# Selecting a crystal by its volume per atom from among crystals of three elements

Which of the 11 crystals of three elements reaches a volume per atom of 15.32 Å³, within 0.50 Å³? The candidates are calculated in turn with PBEsol, using VASP 6.6.1. The table below lists the candidates together with their mean atomic mass, which is already known.

| candidate | mean atomic mass (u) |
|---|---|
| Y3ScP4 (Pm-3m) | 54 |
| Cd4HgSe5 (P6_3mc) | 105 |
| TiWO4 (Pnc2) | 49 |
| V7WN8 (P-3m1) | 41 |
| Nb2SnS (Imm2) | 84 |
| TiAl8Cu3 (C222) | 38 |
| InNiSn (P3m1) | 97 |
| MgCoO2 (P4/mmm) | 29 |
| TiSiC2 (P6_3mc) | 25 |
| Ta6GaPb (Pm-3) | 170 |
| Al6CuW (P4/mmm) | 51 |

The choice is guided by earlier results for crystals of three elements, which show that those with a higher mean atomic mass mostly have a larger volume per atom.

We begin with Cd4HgSe5, which gives 28.42 Å³. The value is above the target, which points to a lower mean atomic mass. Accordingly, MgCoO2 (mean atomic mass 29 u) is calculated and gives 9.54 Å³. The last two results indicate, by a linear estimate, a mean atomic mass of roughly 52 u. Among those left, Al6CuW with 51 u is nearest, and its result is 14.87 Å³. The result falls within the tolerance, and the search among the crystals stops here after three runs.